**Strain along [0001] under uniaxial stress needed for a chosen transverse strain in ZrN (NiAs type)**

At which strain along [0001] under uniaxial stress does the transverse strain of ZrN (NiAs type) reach -0.146 %, within 0.030 %? Calculations with SevenNet-0 in SevenNet are used to find out. Runs can be done only at -1, -0.5, +0.5 and +1 %, and at no other settings.

First up is -0.5 %, giving 0.156 %. The current value is too high. It is known that a crystal that is stretched in one direction usually shrinks across it, so +1 % is the sensible next setting. It gives -0.292 %.

Using a straight line through the two latest runs, the estimate is about +0.51 %. The nearest setting available is +0.5 %. Result: -0.149 %. This result is within tolerance, and the search is done.